# AlTlH4 (I4/mcm): density against biaxial strain in the (001) plane

Runs with PW91 in GPAW are used to find the biaxial strain in the (001) plane at which AlTlH4 (I4/mcm) reaches a density of 5.24 g/cm³. A deviation of up to 0.01 g/cm³ is accepted. Runs are possible only at 0, +1.5, +3 and +4.5 %.

The first run, at 0 %, gives 5.43 g/cm³.

The value so far is too high. We know that stretching a crystal usually lowers its density. This points to +3 % as the next setting. It gives 5.24 g/cm³. This result meets the target. The search stops after two runs.